The task is to find the biaxial strain in the (0001) plane at which YFe5 (P6/mmm) has a density of 7.690 g/cm³, to within 0.020 g/cm³, using calculations with PBEsol in VASP. The calculations in this exercise can only be run at the following settings: -3, -2, -1 and 0 %.

A first run at 0 % gives a value of 7.585 g/cm³. Since the value is too low and stretching a crystal usually lowers its density, there is no need to test settings on the other side. The next run, at -1 %, produces 7.694 g/cm³. That is close enough to the target of 7.690 g/cm³, and the search stops after two runs. Interpolated between the runs, the setting for exactly 7.690 g/cm³ comes out at around -0.96 %.